Question: which of the 12 point defects in crystals that contain tellurium has a change in volume per atom of −1.879 %, within 0.200 %? The change in volume per atom is calculated with PBEsol in Quantum ESPRESSO 7.5, one candidate at a time.

Values of distance to the site's neighbours from earlier calculations are as follows.

| candidate | crystal structure | defect | mean distance to neighbours (Å) |
|---|---|---|---|
| ZnHgTeS | P3m1 | Ag-doped, cell of 32 atoms | 2.495 |
| Cd4Te3Se | R3m | 25% V | 2.677 |
| ZnCd2Hg2Te5 | R3m | 20% Sb | 2.687 |
| LaAlTe3 | I-4m2 | Ba-doped, cell of 25 atoms | 3.316 |
| Li5GaTeN2 | P4/mmm | Cl-doped, cell of 36 atoms | 2.861 |
| CsAuTe | Pmma | As-doped, −2.4% biaxial strain in the (001) plane, cell of 24 atoms | 2.428 |
| PtTe | NiAs type | Sb-doped, cell of 32 atoms | 2.964 |
| PtSnTe2S2 | Cm | Br-doped, cell of 24 atoms | 2.848 |
| Pb2TeS | R-3m | Se-doped, cell of 28 atoms | 3.054 |
| InTe | I4/mcm | 6.25% Zn | 2.705 |
| K9Te3H2F | P-3m1 | Cl-doped, cell of 30 atoms | 3.587 |
| LiIn2AgTe4 | I-4 | Na-doped, cell of 32 atoms | 2.938 |

Among point defects in crystals that contain tellurium, a larger distance to the site's neighbours has mostly gone with a larger change in volume per atom in earlier results. The choice of candidate follows this trend.

The first candidate is Se-doped Pb2TeS. Its change in volume per atom: 0.723 %. Too high. Next candidate, smaller in distance to the site's neighbours: Cd4Te3Se with 25% V (2.677 Å), with −4.029 %. The linear estimate for the distance to the site's neighbours is about 2.848 Å, and of the remaining candidates Br-doped PtSnTe2S2 comes nearest, with 2.848 Å. It gives −0.546 %. Linear estimate from the last two results: distance to the site's neighbours about 2.783 Å. Closest remaining candidate: InTe with 6.25% Zn, at 2.705 Å. Result: −2.541 %. After four runs, the search ends without a match. The results and the search rule place the required distance to the site's neighbours between 2.705 Å and 2.848 Å, and none of the untried candidates falls in that range. The nearest value obtained is InTe with 6.25% Zn's, −2.541 %.